Selecting among crystals of space group Cm by effective hole mass

Calculations with r2SCAN in VASP 6.6.1 are run on one candidate at a time to find which of 12 crystals of space group Cm has an effective hole mass of 1.2 mₑ, within 0.1 mₑ. The following table lists the candidates together with their minimum direct gap, which earlier calculations had already provided.

| candidate | minimum direct gap (eV) |
|---|---|
| Zn2Cd3HgTe6 | 0.82 |
| Mg4IBr7 | 3.67 |
| Rb2Au2I5Cl | 0.79 |
| MgZn3O4 | 1.81 |
| Al2Se2S | 1.80 |
| Cd4Te3S | 0.82 |
| Al2Ga2SiO8 | 4.15 |
| ZnCd3Te2Se2 | 0.95 |
| Ga5SbAs3P | 0.77 |
| Y3Sc4N7 | 1.09 |
| Pb4IBr7 | 3.05 |
| Ge5Te4S | 0.81 |

The choice of candidates followed a trend seen in earlier results for crystals of space group Cm, where a larger minimum direct gap mostly comes with a larger effective hole mass.

The first candidate is Cd4Te3S, which gives 0.3 mₑ.

Being below the target, this calls for a larger minimum direct gap. The next candidate is therefore MgZn3O4, whose minimum direct gap of 1.81 eV leads to 0.8 mₑ.

That result is too low, so the next candidate is a crystal with a larger minimum direct gap: Pb4IBr7, whose minimum direct gap is 3.05 eV. It gives 1.0 mₑ.

To bring the value up, the search turns to Mg4IBr7, which has a larger minimum direct gap of 3.67 eV. Its result is 1.2 mₑ.

That result matches the target of 1.2 mₑ, so this crystal is the one that was sought.